Determination of the share of Se replaced by Te required for a target lattice parameter c in Zn5Se2S3 (C2)

The lattice parameter c of Zn5Se2S3 (C2) was calculated with UPET at the PET-OMat-S+D3(BJ) level for several values of the share of Se replaced by Te, until a value of 8.87 Å was reached within 0.01 Å. The available settings are restricted to 0, 25, 50, 75 and 100 %.

At 25 %, a value of 8.74 Å was obtained. The value was too low. To establish the direction of the change, a further run was carried out at 0 %, which gave 8.68 Å.

A straight line through the last two runs reaches the target at about 79 %. The nearest available setting, 75 %, gave 8.87 Å. With this value, the target is reproduced within the tolerance, and the search was terminated.

For reference, the runs discussed above are tabulated below in the order in which they were made.

| share replaced (%) | c (Å) |
|---|---|
| 25 | 8.74 |
| 0 | 8.68 |
| 75 | 8.87 |